# Which of the crystals of space group Pmm2 that contain silver has the wanted density of states near the Fermi level

The question is which of 10 crystals of space group Pmm2 that contain silver has a density of states near the Fermi level of 0.53 states/eV per atom, within 0.01 states/eV per atom. We calculate the density of states near the Fermi level one candidate at a time, with r2SCAN in VASP 6.6.1. Before these calculations, the structures had been relaxed with a different method, PBEsol.

The following table shows the mean atomic mass, which is known for every candidate.

| candidate | mean atomic mass (u) |
|---|---|
| Co3Ag3Sn2 | 92.2 |
| Co2AgIr | 104.5 |
| Ag7Pd | 107.7 |
| In2CuAg5 | 104.1 |
| Ag3Pd3Sn2 | 110.0 |
| Ag3Sb | 111.3 |
| GaAg6Sb | 104.8 |
| Ag2AuSn | 132.9 |
| Ag3Ir | 129.0 |
| NiAg3 | 95.6 |

For crystals of space group Pmm2 that contain silver, earlier results suggest that where the mean atomic mass is higher, the density of states near the Fermi level is mostly lower. That points us toward the next candidate. The first candidate is Ag2AuSn, and its density of states near the Fermi level comes out as 0.24 states/eV per atom. The value falls short, so we go to GaAg6Sb, whose mean atomic mass of 104.8 u is lower. We obtain 0.27 states/eV per atom. The result falls short of the target. Next comes NiAg3, with a lower mean atomic mass of 95.6 u, and it gives 0.53 states/eV per atom. The value for NiAg3, 0.53 states/eV per atom, meets the target of 0.53 states/eV per atom, and we needed three runs in total.